The aim of this search is to find the strain along [001] under uniaxial stress at which the band gap of Li2Te (antifluorite) reaches 2.103 eV, within 0.010 eV. Each run is a PBEsol calculation in Quantum ESPRESSO. Calculations are possible at -4.5, -3, -1.5 and 0 %. Settings in between these values are not covered.

A first run is made at 0 %. It gives 2.308 eV.

With the first run at the edge of the available settings already too high, the search can only continue in one direction. It proceeds to -3 %, where the result is 2.108 eV. With this result inside the tolerance, the workflow stops, having used two runs in total.